Which volume per atom gives BP (zinc blende) the right pressure

We want to find the volume per atom at which BP (zinc blende) has a pressure of 5.2 GPa, give or take 1.0 GPa. To get there, we run PBE0 in VASP. The runs are limited to 10.981, 11.214, 11.448, 11.552, 11.671, 11.682, 12.149 and 12.383 Å³, with nothing in between.

We start at 11.682 Å³ and get -2.2 GPa. We know that a smaller volume means a higher pressure. With the current value too low, the sensible next step is 11.671 Å³, and that gives -2.0 GPa.

The linear estimate from the last two runs puts the target at about 11.275 Å³. At 11.214 Å³, the nearest option, we get 5.4 GPa. This is close enough to 5.2 GPa, within the tolerance, so the search is done after three runs.